# Picking a crystal from the zinc-doped crystals by its change in volume per atom

Using PBEsol in VASP 6.6.1, I compute the change in volume per atom of one candidate after another among 13 zinc-doped crystals until one is at 0.91 % to within 0.10 %. The distance to the site's neighbours for every candidate is known from previous runs. Here they are:

\begin{tabular}{lrrr}
\hline
candidate & crystal structure & defect & mean distance to neighbours (Å) \\
\hline
Mg4GaBi & R-3m & Zn-doped, cell of 24 atoms & 3.0494 \\
AlCoCu & half-Heusler & Zn-doped, cell of 24 atoms & 2.3853 \\
Al2CoO4 & spinel & Zn-doped, cell of 28 atoms & 1.9490 \\
Co5O8 & F-43m & Zn-doped, cell of 26 atoms & 1.9291 \\
Sc3In2N5 & C2/m & Zn-doped, cell of 30 atoms & 2.2932 \\
Li2AgP & P6\_3/mmc & Zn-doped, cell of 24 atoms & 2.6524 \\
Al2Ni & I4/mmm & Zn-doped, cell of 27 atoms & 2.6218 \\
AlBiO3 & R3c & Zn-doped, cell of 40 atoms & 2.0696 \\
CaMgSi2O6 & C2/c & Zn-doped, cell of 40 atoms & 2.1001 \\
Al3BAs2P2 & P3m1 & Zn-doped, cell of 32 atoms & 2.2957 \\
Al2Ga3InSb6 & P3m1 & Zn-doped, cell of 36 atoms & 2.6156 \\
Mg2Cd4TeSe5 & P3m1 & Zn-doped, cell of 48 atoms & 2.5443 \\
AlGa2Sb2As & P2\_1 & Zn-doped, cell of 24 atoms & 2.5797 \\
\hline
\end{tabular}

From what I have seen before for zinc-doped crystals, the change in volume per atom tends to fall as the distance to the site's neighbours rises. I pick candidates on that basis.

Starting with Zn-doped Al2Ni, I get a change in volume per atom of −0.65 %. Below target. Next candidate: Zn-doped Sc3In2N5, distance to the site's neighbours 2.2932 Å, which is smaller. It gives −1.21 %. Against the rule of thumb, Zn-doped Sc3In2N5 took the result further from the target, which shows the distance to the site's neighbours is not all that matters. To bring the value up I chose Zn-doped Co5O8, whose distance to the site's neighbours of 1.9291 Å is smaller. Its result is 0.92 %. Close enough to 0.91 %. This is the one.